The aim is to find the strain along [001] under uniaxial stress at which Ga3SbAsP (Imm2) has a band gap of 0.48 eV, to within 0.01 eV. The runs use PBE+D3 in SIESTA 5.4.2. Before the calculations, each structure was relaxed with PBEsol. Only a fixed set of settings can be run here: -1.2, 0, +1.2 and +2.4 %.

Run one is at 0 % and yields 0.44 eV. That is too low. One run alone does not tell which way to go, so the next is at +2.4 %. It gives 0.32 eV.

Drawing a straight line through the last two results gives roughly -0.8 %. The nearest setting we can use is -1.2 %, and it gives 0.48 eV. Close enough to the target of 0.48 eV. The search ends after three runs.